Calculations with EAM in LAMMPS 22 Jul 2025 were used to find which of 9 crystals of space group R-3 has an elastic constant C33 of 498.9 GPa, within 10.0 GPa. We calculated one candidate at a time.

The volume per atom of each candidate is known from earlier calculations and is listed below.

| candidate | volume per atom (Å³) |
|---|---|
| WMo6 | 15.70 |
| Ag6Au | 16.96 |
| TiTa6 | 17.98 |
| TaW6 | 16.10 |
| ZrTiTa12 | 18.28 |
| W6Mo | 15.86 |
| Ta3Ni4 | 13.32 |
| TaAl10Cu | 16.43 |
| Al6Ag | 16.66 |

The search is guided by a trend seen in earlier results for crystals of space group R-3. In these, a larger volume per atom is mostly accompanied by a lower elastic constant C33.

For the first candidate, ZrTiTa12, the elastic constant C33 came out as 287.4 GPa. The last result fell short of the target. We therefore moved to a smaller volume per atom and calculated TaW6 (16.10 Å³), obtaining 494.4 GPa. It is therefore the crystal that was looked for. The search required two runs.